Which biaxial strain in the (001) plane brings the volume per atom of Hf3Co2Si3 (Cmcm) to 15.729 Å³, within 0.030 Å³? Calculations with PBE, done in GPAW 26.7.0, settle this. The available settings are -1, 0, +1 and +2 %. No other setting can be run.

First run at 0 %. Result: 15.284 Å³. Result so far: too low. From physics, stretching a crystal usually gives it more volume. The search therefore continues with +1 %, which gives 15.498 Å³. Drawing a straight line through the last two results points to about +2.1 %. The next run is at +2 %, the nearest possible. It gives 15.714 Å³. The target 15.729 Å³ is met within the tolerance. The search ends here.

The table lists all runs in the order in which they were made.

| strain (%) | volume per atom (Å³) |
|---|---|
| 0 | 15.284 |
| 1 | 15.498 |
| 2 | 15.714 |